To find which of 13 crystals that contain mercury reaches a bulk modulus of 157.35 GPa within 2.00 GPa, candidates are calculated in turn with SevenNet-l3i5+D3(BJ) in SevenNet 0.13.0.

The volume per atom of each candidate is already known from earlier calculations and is listed in the table below.

<table>
<tr><th>candidate</th><th>volume per atom (Å³)</th></tr>
<tr><td>MgHgTeSe (R3m)</td><td>31.0</td></tr>
<tr><td>Hg3Sb2S2Cl8 (C2/m)</td><td>26.5</td></tr>
<tr><td>HgCl (I4/mmm)</td><td>28.0</td></tr>
<tr><td>CdHgTeSe (R3m)</td><td>32.0</td></tr>
<tr><td>MgZnHgTe3 (C222_1)</td><td>32.1</td></tr>
<tr><td>MgHgS2 (P3m1)</td><td>24.1</td></tr>
<tr><td>HgBr (I4/mmm)</td><td>30.7</td></tr>
<tr><td>Cd3HgTe2Se2 (P3m1)</td><td>31.8</td></tr>
<tr><td>Zn3HgTe4 (P3m1)</td><td>29.9</td></tr>
<tr><td>Mg4HgO5 (Immm)</td><td>10.6</td></tr>
<tr><td>ZnHgS2 (P3m1)</td><td>22.6</td></tr>
<tr><td>HgSe (zinc blende)</td><td>29.7</td></tr>
<tr><td>Zn2Cd5HgSe8 (P3m1)</td><td>27.4</td></tr>
</table>

Among crystals that contain mercury, a larger volume per atom has mostly gone together with a lower bulk modulus in earlier results, and the search uses this as a guide. We begin with MgHgS2, for which the calculation gives 54.35 GPa. To raise the value toward the target, we move to a smaller volume per atom with Mg4HgO5, whose volume per atom is 10.6 Å³. Its result is 156.48 GPa. This is the crystal the search was looking for, so no further candidates need to be checked.